Finding the pressure that gives MnI2 (CdI2 type) the wanted mean nearest-neighbour distance

The question was which pressure brings the mean nearest-neighbour distance of MnI2 (CdI2 type) to 2.8130 Å, give or take 0.0050 Å. I answered it with LDA runs in CP2K 2026.2. Keep in mind that the settings are limited to 0, 2, 4, 6 and 8 GPa.

The first run, at 0 GPa, gave 2.8421 Å.
The value is too high. From physics, pressure usually brings the atoms closer together. So the next run uses 4 GPa. The result is 2.7879 Å.
A straight line through the last two runs reaches the target at about 2.1 GPa. The nearest available setting is 2 GPa. It gave 2.8127 Å.
This lies within the tolerance of the target. The search took three runs.